I looked for the thickness of a film with (10-10) faces that brings the mean nearest-neighbour distance of AlInCu2O4 (P-3m1) to 1.8805 Å, within 0.0008 Å, using PBEsol in the unnamed code. The calculations can only be done at 5.3, 8, 10.6 and 13.3 Å. Any answer has to come from that set.

I started at 10.6 Å and got 1.8775 Å. Too low. With only one point it isn't clear which way to move, so I tried 5.3 Å next and got 1.8648 Å.

The value moved away from the target, so 13.3 Å, on the other side, is next. The result is 1.8806 Å. Good enough, as it's inside the tolerance, and the search ends there.